# Finding the biaxial strain in the (0001) plane that gives GaAlAs2 (P3m1) a chosen minimum direct gap

The question is which biaxial strain in the (0001) plane gives GaAlAs2 (P3m1) a minimum direct gap of 0.85 eV, with a tolerance of 0.01 eV. Runs with PBE+D3(BJ) in VASP settle it. The calculations cover only the settings -2.4, -1.6, -0.8 and 0 %.

The first run, at 0 %, gives 0.77 eV. The search begins at one end of the available settings. The result lies below the target, which points the search inward. The run with −1.6 % follows and gives 0.91 eV. A straight line through the last two runs reaches the target at about −0.91 %. The nearest available setting is −0.8 %, and it gives 0.85 eV. The result is close enough to the target of 0.85 eV, so no further run is needed.